## Screening crystals that contain arsenic for a chosen value of elastic constant C44

Which of these 12 crystals that contain arsenic has an elastic constant C44 of 37.8 GPa, within 2.0 GPa? I answered this with MACE-MPA-0+D3(BJ) calculations in MACE 0.3.16, one candidate after another.

Earlier calculations give the following volume per atom for the candidates:

<table>
<tr><th>candidate</th><th>structure</th><th>volume per atom (Å³)</th></tr>
<tr><td>GaIn4As5</td><td>R3m</td><td>27.62</td></tr>
<tr><td>BAs</td><td>wurtzite</td><td>13.75</td></tr>
<tr><td>Na3AsS4</td><td>I-43m</td><td>20.74</td></tr>
<tr><td>Al4AsP3</td><td>P-43m</td><td>20.73</td></tr>
<tr><td>Al3AsP2</td><td>P3m1</td><td>20.93</td></tr>
<tr><td>In5Sb2As3</td><td>R3m</td><td>31.13</td></tr>
<tr><td>In3AsP2</td><td>I-4m2</td><td>26.80</td></tr>
<tr><td>Ga4InAs2P3</td><td>R3m</td><td>22.34</td></tr>
<tr><td>Ca3Ag3As2P</td><td>P-62m</td><td>20.29</td></tr>
<tr><td>Al3Ga2As3P2</td><td>R3m</td><td>21.71</td></tr>
<tr><td>Al7Sb3As4</td><td>R3m</td><td>25.08</td></tr>
<tr><td>Ga4SbAsP2</td><td>P-42m</td><td>22.76</td></tr>
</table>

Earlier results for crystals that contain arsenic show that those with a larger volume per atom mostly have a lower elastic constant C44. I use this to guide the choice.

1. I start with Al4AsP3, which gives 60.4 GPa.
2. The result is too high. Next is In3AsP2, whose volume per atom is larger at 26.80 Å³, and it gives 36.4 GPa.

So this is the one, found after two runs.